At which biaxial strain in the (001) plane does the volume per atom of ZrSnPb2O6 (Amm2) reach 14.24 Å³, within 0.03 Å³? Calculations with PBEsol in VASP 6.6.1 answer this. Runs are available only at -2, -1, 0, +1 and +2 %.

First result: 14.07 Å³, at 0 %. The value so far is too low. Since stretching a crystal usually gives it more volume, the next setting is +1 %, which gives 14.24 Å³. That matches 14.24 Å³ within tolerance, so the search stops here, after two runs.